**Fe3Bi3S8 (R-3m): setting the formation energy by share of Fe replaced by Ni**

The task is to find the share of Fe replaced by Ni at which the formation energy of Fe3Bi3S8 (R-3m) reaches -0.203 eV/atom, within 0.002 eV/atom. We answer this with PET-OMat-S calculations in UPET. The available settings are 0, 33.3, 66.7 and 100 %. Nothing in between can be computed.

The first run, at 66.7 %, gives -0.183 eV/atom. The value is above the target, but from a single run we cannot tell the direction. A second run at 33.3 % gives -0.189 eV/atom. Since the last step went the right way without reaching the target, we try 0 %, further on, which gives -0.202 eV/atom. That is close enough to -0.203 eV/atom, and the search ends after three runs.